Here the question is which of 10 crystals of space group P-6m2 reaches a minimum direct gap of 2.32 eV, give or take 0.03 eV. The minimum direct gap is computed for one candidate at a time, with LAK in VASP. The structures were not relaxed with the method used for these calculations. They come from an earlier relaxation with rev-vdW-DF2. The table gives the known mean atomic mass of every candidate.

| candidate | mean atomic mass (u) |
|---|---|
| W3MoTe8 | 139.0 |
| BP | 20.9 |
| ZnPbSe2 | 107.6 |
| MoSnS4 | 57.1 |
| WMo3Se8 | 92.0 |
| SiC | 20.0 |
| WMo3S8 | 60.7 |
| WSnS4 | 71.8 |
| W3MoSe8 | 106.6 |
| ZnSnSe2 | 85.5 |

For crystals of space group P-6m2, earlier results suggest that the minimum direct gap is mostly smaller where the mean atomic mass is higher. We use this as a guide.

Starting with ZnPbSe2, we obtain 0.52 eV.

The result lies below the target, so we pick SiC, whose mean atomic mass of 20.0 u is lower. Its result is 2.30 eV.

That is within the tolerance, so the search ends with this crystal.